## Determination of the biaxial strain in the (0001) plane that sets the strain normal to the plane of ScAl2GaO6 (R3)

This section determines the biaxial strain in the (0001) plane for which ScAl2GaO6 (R3) has a strain normal to the plane of -0.65 %, with a tolerance of 0.10 %. The calculations were done with UPET at the PET-MAD-S 1.6 level. Only the settings -2, -1, +1 and +2 % can be run.

At -1 %, the calculated value is 0.65 %.

So far the value is too high. It is known that a crystal that is stretched in a plane usually gets thinner across it. The next setting is therefore +2 %, which gives -1.25 %.

The linear estimate is +1.1 %. The next run is therefore at +1 %, and it gives -0.64 %.

This meets the target of -0.65 % within the tolerance, and the search stops here.